Finding a crystal with the right formation energy among crystals that contain titanium

Let's find a crystal among 9 crystals that contain titanium whose formation energy is −0.844 eV/atom, within 0.060 eV/atom. We run GPAW with SCAN on one candidate at a time. We start from what earlier calculations tell us about the volume per atom of each candidate:

| candidate | structure | volume per atom (Å³) |
|---|---|---|
| TiNiSn | half-Heusler | 16.9 |
| TiN | rock salt | 9.5 |
| TiAl4Cu | I4/mmm | 18.4 |
| TiTaW2 | Pmmm | 16.1 |
| TiC | rock salt | 10.1 |
| TiMoN2 | P-6m2 | 9.8 |
| TiN | zinc blende | 12.0 |
| TiRu | CsCl type | 14.3 |
| TiTaRu2 | Heusler | 14.9 |

Among crystals that contain titanium, earlier results show that a larger volume per atom mostly comes with a higher formation energy. This guides which candidate we try next.

We begin with TiAl4Cu. The calculation gives −0.050 eV/atom. The result exceeds the target, so a smaller volume per atom is needed. TiRu has 14.3 Å³ and gives −0.942 eV/atom. A straight line through the last two results puts the target at a volume per atom of about 14.8 Å³. Of the crystals left, TiTaRu2 comes closest with 14.9 Å³, and it gives −0.682 eV/atom. After three runs, the picture is this. Based on our results and the rule behind the search, the wanted crystal should have a volume per atom between 14.3 Å³ and 14.9 Å³. When we check the untried candidates, not one of them has a volume per atom in that interval. So we close the search without finding it. For reference, the closest value we saw was TiRu's, −0.942 eV/atom.